The question is which strain along [100] under uniaxial stress gives Ta2W3 (Fmmm) a uniaxial stress of −7.07 GPa, allowing 0.60 GPa. It is settled by PBEsol calculations in VASP 6.6.1. Runs exist for -2, -1, +1 and +2 % only.

Starting at +2 % yields 5.16 GPa. It is known that more stretching needs more tensile stress. With the current value too high, the next run uses +1 % and yields 2.68 GPa. A straight line through the last two runs reaches the target at about −2.9 %. The nearest available setting is −2 %, which gives −7.18 GPa. Here the result is close enough to −7.07 GPa to fall within the tolerance, which ends the search.